Searching films with (11-20) faces for a given electron affinity

Among 12 films with (11-20) faces, we seek an electron affinity of 4.146 eV, within 0.050 eV. Each trial is one r2SCAN+rVV10 calculation in VASP. The structures had been relaxed beforehand with a different method, r2SCAN. Below, band gap for each candidate, taken from earlier calculations.

| candidate | crystal structure | film | band gap (eV) |
|---|---|---|---|
| InAlSb2(11-20) | R3m | 11.2 Å | 0.83 |
| AlBN2(11-20) | P3m1 | 10.0 Å | 3.04 |
| Al2GaN3(11-20) | P-3m1 | 8.7 Å | 0.86 |
| Al2SbAs(11-20) | R3m | 6.3 Å | 0.37 |
| MgZn4S5(11-20) | R3m | 7.8 Å | 3.21 |
| Al3BiSbAs(11-20) | P3m1 | 8.6 Å | 0.96 |
| CaZrNi2Sb2(11-20) | R3m | 8.7 Å | 0.25 |
| Ge3Sn(11-20) | R3m | 4.2 Å, H-capped | 1.94 |
| Al2CO(11-20) | P-6m2 | 6.9 Å | 2.66 |
| Al3SbAs2(11-20) | P3m1 | 4.1 Å | 2.11 |
| SiGeSn(11-20) | P3m1 | 4.2 Å, H-capped | 2.16 |
| MgTe(11-20) | wurtzite | 9.1 Å | 3.30 |

Use the trend found earlier for films with (11-20) faces: a larger band gap mostly means a smaller electron affinity. The search begins with Al3SbAs2(11-20), giving 3.643 eV. The result is below the target, so we move to a smaller band gap and take Al3BiSbAs(11-20), at 0.96 eV. Result: 4.033 eV. The last two results, on a straight line, meet the target at a band gap of about 0.63 eV. Nearest among those left: InAlSb2(11-20), 0.83 eV, giving 4.118 eV. This is the one looked for. It agrees with 4.146 eV within the tolerance.